# Which of the crystals that contain magnesium has the wanted minimum direct gap

The task is to find, among 14 crystals that contain magnesium, one with a minimum direct gap of 5.7 eV, to within 0.2 eV. Each candidate is calculated separately with PBE in FLEUR. All structures were first relaxed with PBEsol. Only then were the listed properties calculated, with a different method.

Each candidate's mean atomic mass is known from the start and appears in the following table.

```json
[
  {"candidate": "MgHgSe2", "structure": "P3m1", "mean atomic mass (u)": 95.71},
  {"candidate": "Mg3HgF8", "structure": "C2/m", "mean atomic mass (u)": 35.46},
  {"candidate": "MgAgF3", "structure": "cubic perovskite", "mean atomic mass (u)": 37.83},
  {"candidate": "MgCl2", "structure": "P6_3/mmc", "mean atomic mass (u)": 31.74},
  {"candidate": "MgCl2", "structure": "Pnnm", "mean atomic mass (u)": 31.74},
  {"candidate": "MgZn6HgS8", "structure": "P3m1", "mean atomic mass (u)": 54.60},
  {"candidate": "Mg3ZnSe4", "structure": "R-3m", "mean atomic mass (u)": 56.77},
  {"candidate": "Mg2HfSiO6", "structure": "R3", "mean atomic mass (u)": 35.12},
  {"candidate": "MgCdTe2", "structure": "P3m1", "mean atomic mass (u)": 97.98},
  {"candidate": "Mg2Pb2TeSe3", "structure": "R3m", "mean atomic mass (u)": 103.44},
  {"candidate": "Mg2TeS", "structure": "P-4m2", "mean atomic mass (u)": 52.07},
  {"candidate": "NaMgAs", "structure": "P4/nmm", "mean atomic mass (u)": 40.74},
  {"candidate": "Mg3ZnF8", "structure": "Pmmm", "mean atomic mass (u)": 24.19},
  {"candidate": "MgBe2As2", "structure": "P-3m1", "mean atomic mass (u)": 38.43}
]
```

For crystals that contain magnesium, previous results suggest a simple guide: where the mean atomic mass is higher, the minimum direct gap is mostly smaller. The candidates are picked with this in mind. We begin with MgZn6HgS8. Its minimum direct gap comes out as 1.2 eV. The result falls short, and the next choice is Mg3ZnF8, whose mean atomic mass of 24.19 u is lower. It yields 5.6 eV. This crystal is the one that was looked for, so the search ends here.